We look for the biaxial strain in its plane at which the ionisation energy of MoTe2 (single layer) reaches 4.896 eV, within 0.004 eV, using PBEsol in VASP 6.6.1. Only the settings -1, -0.5, 0, +0.5 and +1 % are available for runs.

The first run, at 0 %, gives 4.934 eV. That is too high, and one run does not show which way to go, so a second run follows at +0.5 %. It gives 4.955 eV. Next, a linear estimate: about −0.90 %. The nearest available setting is −1 %, and it gives 4.894 eV. Since this falls within the tolerance, no further run is needed.